Finding the biaxial strain in the (110) plane that gives Mg2Si (antifluorite) a chosen volume per atom

At which biaxial strain in the (110) plane does the volume per atom of Mg2Si (antifluorite) reach 21.283 Å³, within 0.030 Å³? r2SCAN calculations in VASP answer this. The set of possible settings consists of -1, -0.5, 0, +0.5 and +1 % and nothing in between.

The search begins at 0 %, which gives 21.115 Å³.

The current result is too low. We use the fact that stretching a crystal usually gives it more volume and choose +0.5 % as the next setting. This run gives 21.286 Å³.

With this run the target 21.283 Å³ is met within the tolerance. The search is complete after two runs.

If we interpolate between the runs, the value reaches exactly 21.283 Å³ at about +0.491 %.